**Matching a desired band gap within a set of crystals of four elements**

The question here is which of 11 crystals of four elements has a band gap of 2.673 eV, within 0.100 eV. The band gap is calculated with PBE in CP2K 2026.2, one candidate at a time. All structures were first relaxed with PBEsol and then used as they were.

For each candidate, the mean atomic mass is known in advance, as listed here.

| candidate | structure | mean atomic mass (u) |
|---|---|---|
| Y2NbSbO8 | C2 | 43 |
| AlIn4BN6 | P3m1 | 48 |
| HfTa3Nb2N6 | P3m1 | 83 |
| In3SbAsP | P3m1 | 95 |
| HfSi2GeO8 | P2_1 | 36 |
| ZrHf2MoN4 | P-6m2 | 75 |
| Li2ZrWO6 | P4/m | 38 |
| SrNiAgAs2 | I-4m2 | 81 |
| LaYSc2O6 | I-42m | 41 |
| Y8Te3SO8 | P4/mmm | 63 |
| NiPdSiGe | Pmn2_1 | 66 |

Since earlier results for crystals of four elements show that a higher mean atomic mass mostly goes with a smaller band gap, this trend serves as a guide in the search.

A first calculation for In3SbAsP yields a band gap of 0.000 eV. The result is too low. Following the rule of thumb, we pick Y8Te3SO8, which has a lower mean atomic mass of 63 u, and obtain 1.064 eV. The value lies below the target, so the next candidate should have a lower mean atomic mass. We choose LaYSc2O6 (41 u) and obtain 3.209 eV. The last two results, taken along a straight line, point to a mean atomic mass of about 46 u. Among those left, AlIn4BN6 with 48 u is nearest, and it gives 0.174 eV. A linear estimate from the last two results suggests a mean atomic mass near 42 u. The closest remaining candidate is Y2NbSbO8, at 43 u, which yields 2.616 eV. This is the crystal that was sought, so the search ends here.